I looked for one of 13 crystals that contain phosphorus with a density of states near the Fermi level of 0.132 states/eV per atom within 0.020 states/eV per atom, calculating the candidates one by one with PBEsol in Elk. The structures had already been relaxed with r2SCAN before any of these calculations.

For guidance, the table below gives the known mean atomic mass of each candidate.

```
candidate     structure  mean atomic mass (u)
Ta2ReMoP4          Pmm2                 95.99
Al2PN             P-3m1                 24.74
Sc2AlP3           P-6m2                 34.97
RbWP2F           P4/mmm                 70.05
WP              WC type                107.41
Ba3P           P6_3/mcm                110.74
B2PN              P-3m1                 16.65
BP            rock salt                 20.89
BP            NiAs type                 20.89
CaPt2P2          I4/mmm                 98.44
ZnHgP      half-Heusler                 98.98
Zn3P2             Pn-3m                 51.62
HfCu2P2           P-3m1                 73.51
```

Past results for crystals that contain phosphorus show the mean atomic mass and density of states near the Fermi level rising together for the most part, with a higher mean atomic mass generally meaning a higher density of states near the Fermi level. That shaped the order of the search. First up was WP, at 0.392 states/eV per atom. Being above the target, this pointed towards a lower mean atomic mass, so I took HfCu2P2 next, with a mean atomic mass of 73.51 u, and got 0.132 states/eV per atom. So this is the crystal in question, and the search ended after two runs.